The target was a density of states near the Fermi level of 0.259 states/eV per atom for HfTe2 (CdI2 type), within 0.005 states/eV per atom, reached by varying the biaxial strain in the (0001) plane. The calculations used r2SCAN+D3(BJ) in VASP. Runs were possible only at -3.6, -2.4, -1.2 and 0 %.

A first calculation at 0 % returned 0.167 states/eV per atom. The search opened at an extreme setting. The value there was under the target, so the next run moved inward to −1.2 %, which yielded 0.203 states/eV per atom. From a straight line through the last two points, the target lay at about −3.1 %. A run at the nearest available setting, −3.6 %, returned 0.259 states/eV per atom. This was within the tolerance, and the search for 0.259 states/eV per atom ended after three runs.